Which strain along [010] under uniaxial stress puts the mean nearest-neighbour distance of Si6GeSn (Amm2) at 2.422 Å, allowing 0.001 Å either way? Runs with GFN1-xTB in tblite 0.8.0 provide the answer. The calculations could be run only at -1.6, -0.8, 0, +0.8 and +1.6 %.

The first run, at 0 %, gives 2.428 Å.

So far the value is too high. Physics tells us that stretching a crystal usually moves its atoms apart. That points the search toward -0.8 %. The run there gives 2.425 Å.

The last two runs define a straight line. It hits the target at roughly -1.60 %. At -1.6 %, the nearest setting, the value is 2.422 Å.

The value falls within the tolerance. With three runs, the search is complete.